### Biaxial strain in the (100) plane and the maximum zone-centre phonon frequency without LO shift of Cu2CN2 (I4/mmm)

This section asks one question. What biaxial strain in the (100) plane gives Cu2CN2 (I4/mmm) a maximum zone-centre phonon frequency without LO shift of 1958.9 cm⁻¹, within 0.6 cm⁻¹? Runs with vdW-DF-cx in SIESTA 5.4.2 settle it. Only the settings -2.25, -1.5, -0.75 and 0 % are available for runs.

The first run, at 0 %, gives 1945.8 cm⁻¹. The search started from an extreme setting. That run gave a value that was too low. All remaining settings therefore lie on one side. The next choice was −1.5 %, which gave 1953.7 cm⁻¹. Drawing a straight line through the last two results gives about −2.49 %. The run at −2.25 %, the nearest setting, yields 1958.6 cm⁻¹. The result lies within the tolerance. No further runs are needed.

Each run is listed in the table below, in sequence.

\begin{tabular}{lr}
\hline
strain (\%) & max. phonon at Γ, no LO shift (cm⁻¹) \\
\hline
0 & 1945.8 \\
-1.5 & 1953.7 \\
-2.25 & 1958.6 \\
\hline
\end{tabular}